Target elastic constant C12 111 GPa, tolerance 2 GPa, among 9 crystals with the Heusler structure. Calculations one candidate at a time, PBEsol in Quantum ESPRESSO 7.5. Candidates and their volume per atom from prior calculations:

\begin{tabular}{lr}
\hline
candidate & volume per atom (Å³) \\
\hline
TaAlRu2 & 14.33 \\
TiZnCu2 & 12.84 \\
YPd2Pb & 19.47 \\
Cd2AgAu & 18.09 \\
LiPd2Pb & 16.24 \\
NaAu2Sb & 19.76 \\
TiInAg2 & 17.49 \\
HfAlAu2 & 17.42 \\
LiAl2Pd & 13.81 \\
\hline
\end{tabular}

For crystals with the Heusler structure, volume per atom and elastic constant C12 have mostly moved in opposite directions in earlier results: a larger volume per atom, a lower elastic constant C12. Candidates are picked accordingly.

1. First candidate: NaAu2Sb, with an elastic constant C12 of 79 GPa.
2. Being below the target, this result points to a crystal with a smaller volume per atom. HfAlAu2, whose volume per atom is 17.42 Å³, gives 153 GPa.
3. A linear estimate through the last two points gives a volume per atom of about 18.75 Å³. Candidate Cd2AgAu (18.09 Å³) is nearest and gives 111 GPa.

That matches the target within tolerance. The search ends with this crystal.